Searching crystals that contain nitrogen for a chosen band gap

We ask which of 12 crystals that contain nitrogen has a band gap of 4.19 eV, within 0.20 eV. The band gap is calculated with LDA in CP2K 2026.2, one candidate at a time. All calculations start from crystal structures that were first relaxed with PBEsol.

The known mean atomic mass of each candidate is shown below.

```
candidate          mean atomic mass (u)
Zn3In2Si3N8 (Pm)                  38.88
AlN (wurtzite)                    20.49
Cr2Mo2CN3 (P-3m1)                 43.74
Sc4AlGaIn2N8 (Cm)                 38.64
Al2GaSbN4 (P-42m)                 37.68
Al5GaN6 (P31m)                    24.06
Y2Al3BN6 (Cm)                     29.47
Ge3N4 (Fd-3m)                     39.13
Y3CuN (Pm-3m)                     68.85
AlIn2B3N6 (P31m)                  31.09
Sc2Al2InN5 (C2/m)                 32.87
Sc2GaN3 (Immm)                    33.61
```

Earlier results give a useful pointer here: among crystals that contain nitrogen, those with a higher mean atomic mass tend, in most cases, to have a smaller band gap.

For Al2GaSbN4, the first candidate, the calculated band gap is 0.00 eV.

As the value is too low, the next candidate should have a lower mean atomic mass. For AlN, with 20.49 u, the calculation gives 4.29 eV.

This crystal is therefore the one being looked for, and the search stops.